The task is to find, among 13 crystals of space group F-43m, a crystal whose density lies within 0.20 g/cm³ of 4.51 g/cm³. Candidates are calculated one after the other with PBE in VASP. The following table lists the candidates and their mean atomic masses, which are already known.

<table>
<tr><th>candidate</th><th>mean atomic mass (u)</th></tr>
<tr><td>MgTe5</td><td>110.38</td></tr>
<tr><td>Ba4AlAs</td><td>108.54</td></tr>
<tr><td>PdRu5Si</td><td>91.41</td></tr>
<tr><td>TaSiH4</td><td>35.51</td></tr>
<tr><td>TaPSe4</td><td>87.97</td></tr>
<tr><td>NaB2</td><td>14.87</td></tr>
<tr><td>NdAgO4</td><td>52.68</td></tr>
<tr><td>LiTmH4</td><td>29.98</td></tr>
<tr><td>ZnO5</td><td>24.23</td></tr>
<tr><td>Ta2Sn</td><td>160.20</td></tr>
<tr><td>Si2As</td><td>43.70</td></tr>
<tr><td>Zr5N</td><td>78.35</td></tr>
<tr><td>SiB5</td><td>13.69</td></tr>
</table>

Since earlier results for crystals of space group F-43m show a higher mean atomic mass mostly going with a higher density, the mean atomic mass is used to guide the choice.

For the first candidate, MgTe5, the calculated density is 6.03 g/cm³. This is above the target, and Zr5N is chosen next for its lower mean atomic mass of 78.35 u. It yields 5.95 g/cm³. The result is too high. Turning to a lower mean atomic mass, the next candidate is NdAgO4 (52.68 u), which gives 7.35 g/cm³. With NdAgO4, the result moved in the wrong direction, so the mean atomic mass does not fully determine the outcome. The search continues from here. With the value too high, a candidate with a lower mean atomic mass follows. SiB5, whose mean atomic mass is 13.69 u, gives 3.16 g/cm³. The last two results, joined by a straight line, point to a mean atomic mass of about 26.25 u. Running ZnO5 (24.23 u), the nearest remaining, gives 4.47 g/cm³. This is the crystal sought, since its result meets the target of 4.51 g/cm³.